Here we search for the share of N replaced by C that gives ZrN (rock salt) a mean nearest-neighbour distance of 2.3217 Å, within 0.0050 Å, using PBE in VASP. Keep in mind that runs can be done at 0, 33.3, 66.7 and 100 % and nowhere in between.

Start with 100 %: the result is 2.3552 Å.
The first result, taken at an end of the range, was too high. That leaves settings on one side only, so we go on with 66.7 %, which yields 2.3301 Å.
The result moved toward the target but did not reach it. Going further, to 33.3 %, gives 2.3073 Å.
No setting hits the target. The neighbours 33.3 % and 66.7 % give results on either side of 2.3217 Å, but neither is within the tolerance. The closer one is 66.7 %, with 2.3301 Å. A straight line between the two reaches 2.3217 Å at about 54 %.